## Which strain along [110] under uniaxial stress gives GaAlSb2 (P-4m2) the minimum direct gap we want

Take GaAlSb2 (P-4m2). Which strain along [110] under uniaxial stress gives it a minimum direct gap of 0.298 eV, to within 0.008 eV? We'll find out by running PBE in VASP 6.6.1. Runs are possible at 0, +1, +2 and +3 %. That's the full list.

At 0 %, the result is 0.345 eV. That's our starting point. Too high at the extreme setting. So we can drop that end and look only the other way. +2 % is next. The result is 0.243 eV.

Draw a straight line through the last two runs. It hits the target at about +0.9 %. The nearest setting we can use is +1 %. There we get 0.295 eV. That is close enough to 0.298 eV. The search is done after three runs.

The table below lists every run so far, in order.

| strain (%) | minimum direct gap (eV) |
|---|---|
| 0 | 0.345 |
| 2 | 0.243 |
| 1 | 0.295 |